To see where the mean nearest-neighbour distance of ZnSe (zinc blende) comes to 2.478 Å within 0.001 Å, I varied the biaxial strain in the (001) plane and calculated each case with AM05 in SIESTA 5.4.2. Of all the settings, only -1.5, -0.75, 0, +0.75 and +1.5 % are open to me for runs.

Starting at 0 %, I got a value of 2.468 Å.

The last result was too low, and since stretching a crystal usually moves its atoms apart, +1.5 % was the sensible next setting. That run gave 2.478 Å. This is close enough to 2.478 Å, and the search ended with that run.